Here the candidates are 10 films that contain gallium, and the target is a work function of 4.53 eV within 0.03 eV. We compute it with PBEsol in GPAW for one crystal at a time.

From earlier calculations we have the following values of mean nearest-neighbour distance for the candidates.

```
candidate        crystal structure                    film  mean nearest-neighbour distance (Å)
LiGa3(111)              Cu3Au type                   9.3 Å                                 2.80
MgMn2GaGe2(100)                  –  8 Å, Ga at the surface                                 2.53
Ta4GaSe8(001)                F-43m                  15.5 Å                                 2.49
TaGa3(100)                  I4/mmm                   5.7 Å                                 2.69
GaFe3(110)                   Fm-3m                   8.0 Å                                 2.43
YGaPb(10-10)                 P-62m                   6.6 Å                                 2.87
TiGa3(100)                  I4/mmm                   3.7 Å                                 2.60
ScTaGa2As2(110)               F222                   4.4 Å                                 2.55
ScZrGa2(110)                  Pmmm                   7.2 Å                                 2.82
GaInS3(001)                   C2/m                  14.0 Å                                 2.35
```

Among films that contain gallium, a larger mean nearest-neighbour distance has so far mostly gone with a smaller work function. This guides the choice of the next candidate.

1. Our first candidate, ScTaGa2As2(110), gives 4.19 eV.
2. As the value falls short of the target, the next candidate is chosen with a smaller mean nearest-neighbour distance. This is GaFe3(110) (2.43 Å), which yields 4.82 eV.
3. Drawing a straight line through the last two results, we expect the target at a mean nearest-neighbour distance of roughly 2.49 Å. We take Ta4GaSe8(001) (2.49 Å) and obtain 4.63 eV.
4. A straight line through the last two results puts the target at a mean nearest-neighbour distance of about 2.52 Å. Of the crystals left, MgMn2GaGe2(100) comes nearest (2.53 Å), and it gives 4.56 eV.

That makes it the crystal we set out to find.